# Finding the strain along [001] under uniaxial stress that gives NbAlO4 (C2/m) a chosen transverse strain

At which strain along [001] under uniaxial stress does the transverse strain of NbAlO4 (C2/m) reach 0.315 %, within 0.030 %? This section answers the question with PBEsol calculations in Quantum ESPRESSO. The runs can only be made at the following settings: -1, -0.5, +0.5 and +1 %.

The search begins with a run at +1 %, which gives -0.289 %. To correct a value that is too low, we use the fact that a crystal that is stretched in one direction usually shrinks across it. This leads to -0.5 %, and the run gives 0.149 %. Following a straight line through the last two points, the target should lie near -1.07 %. So the next run is at -1 %, the closest setting, and gives 0.299 %. This meets the tolerance, and the search finishes.